At what share of Sr replaced by Ca does SrSe (rock salt) reach an entropy at 298 K of 40.96 J/(K·mol of atoms), within 0.30 J/(K·mol of atoms)? Calculations with PET-OMAD-S in UPET can answer that, as follows. The set of settings is fixed at 0, 25, 75 and 100 %, and runs outside that set are not possible.

The first calculation is at 100 % and yields 35.33 J/(K·mol of atoms). At an end of the range, the first value was too low. There is nothing further out to try, so the search steps inward to 25 %, where the value is 40.04 J/(K·mol of atoms). Fitting a straight line to the last two runs gives roughly 10 %. Taking the nearest available setting, 0 %, the result is 41.08 J/(K·mol of atoms). This result is close enough to 40.96 J/(K·mol of atoms), and the search ends after three runs.